Which biaxial strain in the (0001) plane brings the mean nearest-neighbour distance of NbMoCN (P3m1) to 2.1970 Å, give or take 0.0020 Å? Runs with PBE in VASP settle it. The available runs cover -2.4, -1.2, 0, +1.2 and +2.4 % and nothing in between.

Starting from 0 %, the calculation gives 2.2074 Å. It is known that stretching a crystal usually moves its atoms apart. With the current value too high, the search moves to −2.4 % and obtains 2.1868 Å. Treating the change between the last two runs as linear, we expect the target near −1.2 %. The run at −1.2 %, the nearest available, gives 2.1972 Å. The value meets the target of 2.1970 Å within the tolerance. The search is complete after three runs.